We are looking among 13 crystals of three elements for one with a mean nearest-neighbour distance of 2.7112 Å, to within 0.0300 Å. Each candidate is calculated separately with PBEsol in Quantum ESPRESSO. Each candidate's mean atomic mass is known in advance and given below.

```
candidate          mean atomic mass (u)
CoRu3Si8 (Pm-3m)                   48.9
FeSbO3 (R3c)                       45.1
Ba2Hf7S16 (R-3)                    81.5
Al4N3F3 (C2)                       20.7
HfWO5 (Pm)                         63.2
Ta3VC4 (Cmmm)                      80.2
Zr2CrN (P6_3/mmc)                  62.1
Ag12Sn3Sb (Pmm2)                  110.8
TiNbMo (I4mm)                      78.9
Cd5Te4S (R3m)                     110.5
AlIn4As5 (I-4m2)                   86.1
GaInS3 (P6_3/mmc)                  56.1
TaCrO4 (I4_1md)                    49.5
```

To pick candidates we lean on earlier results for crystals of three elements: those with a higher mean atomic mass mostly have a larger mean nearest-neighbour distance.

1. Our first calculation is for Zr2CrN: 2.4032 Å.
2. The result is below the target. We move to a higher mean atomic mass and pick AlIn4As5 (86.1 u), which gives 2.5860 Å.
3. A linear estimate from the last two results points to a mean atomic mass of about 102.5 u. The closest remaining candidate is Cd5Te4S, at 110.5 u. It gives 2.7256 Å.

This is close enough to the target of 2.7112 Å, and the search ends with this crystal after three runs.